This page tracks a search: what biaxial strain in the (001) plane brings the mean nearest-neighbour distance of In2AsP (Pmm2) to 2.593 Å, to within 0.002 Å? The calculations use PBEsol in VASP 6.6.1. We can run the calculations only at 0, +1.5, +3 and +4.5 %.

The first run, at 0 %, gives 2.581 Å.

So far the result is too low. We know that stretching a crystal usually moves its atoms apart, so the next run uses +1.5 % and gives 2.593 Å.

That is within the tolerance, so no further runs are needed.